# Finding the strain along [001] under uniaxial stress at which HfO2 (P4_2/nmc) reaches a given uniaxial stress

For HfO2 (P4_2/nmc), the strain along [001] under uniaxial stress was sought at which the uniaxial stress equalled −4.42 GPa to within 0.60 GPa. The runs used PET-OMat-S in UPET. Calculations could be carried out only at -2, -1, +1 and +2 %.

The first run, at −2 %, gave −5.77 GPa. The run left the value too low. As more stretching needs more tensile stress, the setting was moved to +1 %, and the result was 2.51 GPa. Because the target lay between the results for −2 % and +1 %, the search continued at −1 %. This gave −2.72 GPa. No available setting met the tolerance. Settings −2 % and −1 % were neighbours whose results bracketed the target of −4.42 GPa, yet both fell outside the tolerance. The closest result, −5.77 GPa, came from −2 %. Linear interpolation between them placed the target at about −1.6 %.

The runs are tabulated below in the order in which they were performed.

| strain (%) | uniaxial stress (GPa) |
|---|---|
| −2 | −5.77 |
| 1 | 2.51 |
| −1 | −2.72 |